For MoS2 (single layer), the question is which biaxial strain in its plane brings the mean nearest-neighbour distance to 2.3874 Å, within 0.0009 Å. Runs with PBEsol in VASP 6.6.1 settle it. Only a discrete set of settings can be examined here, namely -2, -1, 0, +1 and +2 %.

A first calculation at +1 % yields 2.4010 Å. It helps here to recall that stretching a crystal usually moves its atoms apart. The value obtained so far is too high, so the next run uses 0 %, on the side this indicates, and yields 2.3960 Å. Drawing a straight line through the last two results, we expect the target at about -1.7 %. The closest setting we can use is -2 %. It gives 2.3875 Å. This is close enough to the target, and no further run is needed.